The task is to find, among 13 crystals that contain strontium, a crystal whose volume per atom is 13.84 Å³ to within 0.50 Å³. Each candidate is calculated in turn with RPBE, using GPAW.

We can use the mean atomic mass, which is already known for all candidates, and which the table below lists.

| candidate | structure | mean atomic mass (u) |
|---|---|---|
| BaSrTi2O6 | Fm-3m | 41.7 |
| SrAuAs | P6_3/mmc | 119.8 |
| Sr3LaSi8 | R32 | 52.2 |
| SrSi2 | CdI2 type | 47.9 |
| SrPd2As2 | I4/mmm | 90.1 |
| BaSrTiSnO6 | F-43m | 48.8 |
| Sr3CaSi8 | R32 | 44.0 |
| Sr2TiSnO6 | Fm-3m | 43.8 |
| SrHfO3 | R3m | 62.8 |
| SrLi2HfGe2 | P-62m | 70.9 |
| SrCdPCl | Pmm2 | 66.6 |
| SrTiO3 | cubic perovskite | 36.7 |
| Sr2HfSnO6 | P4/mmm | 56.8 |

Among crystals that contain strontium, earlier results show that the volume per atom is mostly larger when the mean atomic mass is higher, which gives us a sensible order in which to test the candidates.

Our first choice is SrHfO3. Its volume per atom is 14.73 Å³.

Because the value is above the target, we look for a lower mean atomic mass and take Sr2HfSnO6 (56.8 u). Its result is 14.44 Å³.

From the last two results, a linear estimate gives a mean atomic mass of roughly 44.4 u. Among the candidates left, Sr3CaSi8 is nearest with 44.0 u. The result is 23.80 Å³.

The result for Sr3CaSi8 moved away from the target, against the rule of thumb, so the mean atomic mass is not all that counts. We continue the search. Since we are above the target, the next candidate should have a lower mean atomic mass. We choose SrTiO3, whose mean atomic mass is 36.7 u, and get 12.59 Å³.

A straight line through the last two results puts the target at a mean atomic mass of about 37.5 u. Nearest remaining: BaSrTi2O6 (41.7 u), which gives 13.03 Å³.

Too low. A crystal with a higher mean atomic mass should bring us closer, so we try Sr2TiSnO6 with 43.8 u, which gives 13.38 Å³.

With this result the search is over, because this crystal is the one being sought.